The task is to find, among 11 crystals that contain gallium, a crystal whose volume per atom is 22.074 Å³ to within 0.500 Å³. The volume per atom is computed with PBEsol in VASP, one crystal after another.

The table lists the mean atomic mass of the candidates, which is known in advance.

```
candidate             mean atomic mass (u)
Sc6Al4GaInN12 (P-1)                     30
Ga2AsN (Pmc2_1)                         57
GaH3 (Fd-3m)                            18
Zr3Nb3Ga2 (Pmm2)                        86
Ga5As3P2 (Imm2)                         64
AlGaS3 (Pmn2_1)                         39
Al2GaIn5Sb2P6 (Fmm2)                    70
VGaP (P-62m)                            51
Ga3SbAs2 (I-4m2)                        80
Sc2AlGa3P5N (P31m)                      41
ScGaN2 (Pmc2_1)                         36
```

For crystals that contain gallium, earlier results suggest a simple rule: a higher mean atomic mass usually means a larger volume per atom. We let this rule steer the search.

The first calculation, for Al2GaIn5Sb2P6, gives 25.340 Å³. That is too high, so the next candidate has a lower mean atomic mass: Ga2AsN, with 57 u. It gives 16.315 Å³. Fitting a straight line to the last two results points to a mean atomic mass of about 65 u. The nearest candidate left is Ga5As3P2 with 64 u, and we find 21.586 Å³. That makes it the crystal we set out to find.